There are 14 crystals of two elements to choose from. The aim is a linear thermal expansion coefficient at 300 K of 28.70 ×10⁻⁶/K, within 1.00 ×10⁻⁶/K. Candidates are calculated one after the other with PBEsol in VASP 6.6.1. Each candidate's Debye temperature is available from earlier calculations. These values appear in the table that follows.

```json
[
  {"candidate": "TaPt (Pmma)", "elastic Debye temperature (K)": 328.2},
  {"candidate": "AgIr3 (Cu3Au type)", "elastic Debye temperature (K)": 335.6},
  {"candidate": "Si3Ge (R3m)", "elastic Debye temperature (K)": 522.1},
  {"candidate": "AlCu (Pmmn)", "elastic Debye temperature (K)": 419.9},
  {"candidate": "InNi (P6/mmm)", "elastic Debye temperature (K)": 335.9},
  {"candidate": "YPt3 (Cu3Au type)", "elastic Debye temperature (K)": 297.8},
  {"candidate": "RbI (CsCl type)", "elastic Debye temperature (K)": 129.6},
  {"candidate": "HfSi2 (Cmcm)", "elastic Debye temperature (K)": 462.2},
  {"candidate": "FeSe2 (Pnnm)", "elastic Debye temperature (K)": 486.3},
  {"candidate": "Si7C (P-4m2)", "elastic Debye temperature (K)": 655.1},
  {"candidate": "Si3C (P-3m1)", "elastic Debye temperature (K)": 652.0},
  {"candidate": "LuNi2 (cubic Laves)", "elastic Debye temperature (K)": 315.7},
  {"candidate": "TaRh3 (Cu3Au type)", "elastic Debye temperature (K)": 473.1},
  {"candidate": "AgBr (rock salt)", "elastic Debye temperature (K)": 147.3}
]
```

For crystals of two elements, earlier results indicate that the Debye temperature and the linear thermal expansion coefficient at 300 K tend to move in opposite directions. This informs which candidate to try.

The first candidate is HfSi2. Its linear thermal expansion coefficient at 300 K comes out as 8.27 ×10⁻⁶/K. The result lies below the target. We therefore turn to a crystal with a lower Debye temperature: YPt3, at 297.8 K. Its value is 9.66 ×10⁻⁶/K. Too low. We move to a lower Debye temperature and select RbI, with 129.6 K. There the value is 53.83 ×10⁻⁶/K. Too high. We move to a higher Debye temperature and select AgBr, with 147.3 K. There the value is 28.16 ×10⁻⁶/K. The search is complete after four runs. This is the crystal sought.